## Share of Si replaced by Ge required for a given lattice parameter c in AlCo2Si2 (P-3m1)

Task: find the share of Si replaced by Ge at which AlCo2Si2 (P-3m1) has a lattice parameter c of 4.624 Å (tolerance 0.007 Å). Calculations are run with r2SCAN in VASP. Runs are possible only at the following settings: 0, 25, 50, 75 and 100 %.

Run 1, at 0 %: 4.585 Å.

Since the first run, at the outermost setting, came out too low, the search is confined to the settings on one side of it. The next run, at 25 %, gave 4.621 Å. The result lies within the tolerance of the target, so the search was ended after two runs.